Among 9 crystals that contain aluminium, a crystal with a formation energy of -0.6361 eV/atom within 0.0700 eV/atom is sought. The formation energy is calculated for one candidate at a time, with HSE06 in VASP 6.6.1.

The mean atomic mass is already known for each candidate and is listed below.

```
candidate      structure  mean atomic mass (u)
AlBiO3               R3c                 56.79
LaAlCu2O4           C2/m                 44.62
AlGaAg2Te4            Pc                102.86
Al4GaAsP4             Cm                 37.65
Zn2AlCuTe4          Aem2                 91.46
Al5InSb6            P3m1                 81.69
La2ScAlO6            R-3                 44.58
AlCd2CuTe4         I-42m                103.22
Al8Ga2SbAs5P4         C2                 48.78
```

A trend is known from earlier results for crystals that contain aluminium: a higher mean atomic mass mostly goes with a higher formation energy. It is applied here to guide the choice.

1. The first candidate is Al5InSb6, with a calculated formation energy of -0.2579 eV/atom.
2. As the last value lies above the target, Al8Ga2SbAs5P4, with a lower mean atomic mass of 48.78 u, follows. It yields -0.5783 eV/atom.

This result is close enough to -0.6361 eV/atom, and the crystal is taken as the one sought. In total, two runs were made.